Which of 15 crystals with the rock-salt structure has a lattice parameter a of 4.0961 Å, within a tolerance of 0.0700 Å? To answer this, the lattice parameter a of individual candidates is calculated in turn with MACE-MPA-0 in MACE 0.3.16.

Each candidate is listed below together with its mean atomic mass, which is already known.

```
candidate,mean atomic mass (u)
ScSe,62
AgTe,118
CdSe,96
RuSi,65
TiAs,61
CuO,40
LaSe,109
LiF,13
ScP,38
AuS,115
AlP,29
GdN,86
ErBi,188
CeO,78
NiSi,43
```

Earlier results for crystals with the rock-salt structure show that those with a higher mean atomic mass mostly also have a larger lattice parameter a. This tendency guides the choice of candidates here. For AgTe, the first crystal considered, the lattice parameter a comes out as 5.8635 Å. Since the result exceeds the target, the next candidate is chosen with a lower mean atomic mass. This is LiF, with a mean atomic mass of 13 u, and its calculation yields 4.1001 Å. The result matches the target of 4.0961 Å within the tolerance, so this crystal is identified as the one sought.